# Search over share of Li replaced by Mg for a target lattice parameter a of Li2Fe2AsP (P4mm)

At which share of Li replaced by Mg does Li2Fe2AsP (P4mm) reach a lattice parameter a of 3.701 Å, within 0.003 Å? This is determined by calculations with PBEsol in GPAW 26.7.0. The permitted settings are 0, 6.25, 12.5 and 25 %. No other values can be requested.

The search starts at 6.25 %, which gives 3.719 Å. The result is too high. A second point at 0 % is needed to establish the direction. It gives 3.702 Å. This value meets the target within the tolerance, and the search is finished after two runs.